**Finding the pressure that sets the volume per atom of Ta2HgMo (Heusler)**

For Ta2HgMo (Heusler), the pressure is adjusted until the volume per atom comes to 17.151 Å³, within 0.040 Å³. The volume per atom is calculated with PBEsol in VASP 6.6.1. Runs are available only at 0, 4, 8 and 12 GPa.

At 0 GPa, the first run gives 17.485 Å³.

So far the result is too high. Because pressure lowers the volume per atom, the search moved to 4 GPa. That run gave 17.171 Å³. The target of 17.151 Å³ is reached within the tolerance. The search ends here after two runs.